A target density among crystals that contain cadmium

Let's search 11 crystals that contain cadmium for one whose density comes to 5.625 g/cm³, within 0.090 g/cm³, calculating one candidate at a time with PET-MAD-S 1.6 in UPET. The table gives the mean atomic mass for all the candidates, known beforehand.

| candidate | mean atomic mass (u) |
|---|---|
| ZnCdCl4 (I-4) | 53 |
| Zn4CdSeS4 (Cm) | 58 |
| Zn3CdTe4 (P-4m2) | 102 |
| Cd2BiCl (P-6m2) | 117 |
| CdP4 (P2_1/c) | 47 |
| CdP2 (Pa-3) | 58 |
| Cd2PbS3 (Cmmm) | 88 |
| Zn2CdHg3Te6 (P1) | 134 |
| CaCd2S3 (Cmmm) | 60 |
| KCdCO3F (P-6m2) | 33 |
| ZnCd3Se4 (P3m1) | 90 |

We can lean on earlier results here. For crystals that contain cadmium, a higher mean atomic mass mostly comes with a higher density.

The first candidate is ZnCd3Se4, and it gives 5.467 g/cm³. The result lies below the target. The next candidate therefore has a higher mean atomic mass, namely Zn3CdTe4 at 102 u, and gives 5.651 g/cm³. So the search ends at Zn3CdTe4, with 5.651 g/cm³, after two runs.